Which of 9 crystals that contain aluminium has a minimum direct gap of 7.277 eV, within 0.070 eV? To answer this, the minimum direct gap of one candidate after another is calculated with r2SCAN+D3(BJ) in the unnamed code. The formation energy of each candidate is already known from earlier calculations and is listed in the table below.

```
candidate   structure  formation energy (eV/atom)
Al2TeSe           R3m                     −0.5880
Al8Se5S3         P3m1                     −0.8968
Zn3AlInO6         R3m                     −2.0725
Al2O3            R-3c                     −3.3552
Al4AsP3            Cm                     −0.6933
Zn2Al2Se5       P-3m1                     −0.8027
Al3Ga2InN6       P31m                     −1.0564
AlAgO2           P3m1                     −2.1487
Al2Cd2Se5       P-3m1                     −0.8257
```

Previous work on crystals that contain aluminium indicates that a higher formation energy usually accompanies a smaller minimum direct gap. This relation helps decide which candidate to try next.

The first calculation, for Al4AsP3, yields a minimum direct gap of 2.052 eV. As the result falls short of the target, we turn to a crystal with a lower formation energy, namely Al2O3 (−3.3552 eV/atom), which yields 7.244 eV. This crystal is therefore the one that was looked for, and the search ends here.